The question here is at which biaxial strain in the (001) plane the band gap of WMo3O12 (Pm) reaches 1.03 eV, to within 0.04 eV. We answer it with rev-vdW-DF2 calculations in VASP 6.6.1. The crystal structures were relaxed beforehand with rVV10. Any answer must be taken from the settings that can actually be run, which are -2.4, -1.2, 0, +1.2 and +2.4 %.

The first run, at 0 %, gives 1.44 eV. The value is too high, but one run alone does not tell us which way to move. A second run at −1.2 % gives 1.24 eV. A linear estimate from the last two runs gives about −2.5 %. The nearest setting we can use is −2.4 %, and it yields 1.04 eV. The result lies within the tolerance, which ends the search after three runs.